For YOF (P4/nmm), the aim is a shortest interatomic distance of 2.229 Å, within 0.002 Å, by adjusting the pressure. Each run is calculated with PBEsol in the unnamed code. No settings other than -2, -1, 0, 0.3, 0.7, 1.5, 3, 5, 7.5 and 10 GPa were accessible to the calculations.

The initial run at -2 GPa yields 2.232 Å. The value so far is too high. Since pressure usually brings the atoms closer together, the next setting is -1 GPa, which gives 2.228 Å.

The result meets the target of 2.229 Å within the tolerance, so the search stops here. By interpolation between the runs, the setting for exactly 2.229 Å is about -1.250 GPa.